# Searching among crystals of three elements for a crystal with a prescribed Debye temperature

We search 10 crystals of three elements for a crystal with a Debye temperature of 278.7 K, accepting deviations up to 5.0 K. Each candidate is calculated separately with EAM in LAMMPS. Values of the volume per atom from earlier calculations are available for all candidates and are listed below.

```
candidate          volume per atom (Å³)
Fe2CoNi (Cmmm)                     11.4
CoNiCu (Cm)                        11.3
CoNi2Pt (P4mm)                     11.7
TaCoCu (Cmcm)                      13.2
FeNiPd2 (P2/m)                     13.2
FeCo2Ni (R-3m)                     11.2
CoCuAg2 (R3m)                      14.6
Fe7Pd6Pt (P4/mmm)                  13.3
Co4Ni5Cu3 (Pmm2)                   11.2
Ni3PdPt4 (P4mm)                    13.3
```

The choice of candidate follows a trend seen in earlier results for crystals of three elements: where the volume per atom is larger, the Debye temperature is mostly lower. The calculation for CoNiCu, the first candidate, yields 405.4 K. To bring the value down toward the target, a crystal with a larger volume per atom is chosen next: Fe7Pd6Pt, at 13.3 Å³, which gives 319.8 K. By a straight line through the last two results, the target lies near a volume per atom of 14.3 Å³. CoCuAg2 comes closest among the rest (14.6 Å³) and gives 280.6 K. That agrees with the target of 278.7 K closely enough, so this is the crystal in question, and the search stops.